**A crystal with a target density among crystals of three elements**

Among 12 crystals of three elements, a crystal with a density of 2.126 g/cm³ is sought, with a tolerance of 0.400 g/cm³. Each candidate is calculated in turn, using r2SCAN in the unnamed plane-wave code. The following table lists the mean atomic mass, which is known for every candidate.

```json
[
  {"candidate": "La2InSi (Amm2)", "mean atomic mass (u)": 105.2},
  {"candidate": "ZnCdTe2 (P3m1)", "mean atomic mass (u)": 108.2},
  {"candidate": "MgSiSb2 (I-42d)", "mean atomic mass (u)": 74.0},
  {"candidate": "InAg6Sn (P4/mmm)", "mean atomic mass (u)": 110.1},
  {"candidate": "Al2Cu3Pt3 (R-3m)", "mean atomic mass (u)": 103.7},
  {"candidate": "Ta3Al2W3 (R32)", "mean atomic mass (u)": 143.5},
  {"candidate": "In2CdF4 (I4/mmm)", "mean atomic mass (u)": 59.7},
  {"candidate": "Sr3GaO (Pm-3m)", "mean atomic mass (u)": 69.7},
  {"candidate": "K4CdP2 (R-3m)", "mean atomic mass (u)": 47.2},
  {"candidate": "AlCu2Pt (P-3m1)", "mean atomic mass (u)": 87.3},
  {"candidate": "NbAlMo2 (Heusler)", "mean atomic mass (u)": 77.9},
  {"candidate": "NaMgAs (P4/nmm)", "mean atomic mass (u)": 40.7}
]
```

For crystals of three elements, earlier results link mean atomic mass and density. Those with a higher mean atomic mass mostly have a higher density. This relation guides the choice.

The first candidate is InAg6Sn. Its density comes out as 9.820 g/cm³. The result is above the target. The next candidate, K4CdP2, has a lower mean atomic mass of 47.2 u and gives 2.174 g/cm³. The target was 2.126 g/cm³, and this result lies within the tolerance. This crystal is therefore the one that was sought.